We look for the biaxial strain in the (0001) plane that gives TiS2 (CdI2 type) a Fermi velocity of 3.16 ×10⁵ m/s, within 0.02 ×10⁵ m/s, using PBEsol calculations in ABINIT. Structures were not relaxed with the method used here but earlier, with PBE+D3(BJ). The settings that can be run are 0, +0.5, +1 and +1.5 %, and nothing in between.

The search begins at 0 %, which gives 3.52 ×10⁵ m/s.

Since the starting setting was an extreme one and its result came out too high, the search can only move in one direction. Trying +1 % gives 3.27 ×10⁵ m/s.

The last two runs, joined by a straight line, point to about +1.44 %. At +1.5 %, the nearest setting available, the result is 3.15 ×10⁵ m/s.

Since this is within the tolerance, no further runs are needed. In total the search took three runs.

The table below lists every run described above, in the order in which they were made.

\begin{tabular}{lr}
\hline
strain (\%) & mean Fermi velocity (×10⁵ m/s) \\
\hline
0 & 3.52 \\
1 & 3.27 \\
1.5 & 3.15 \\
\hline
\end{tabular}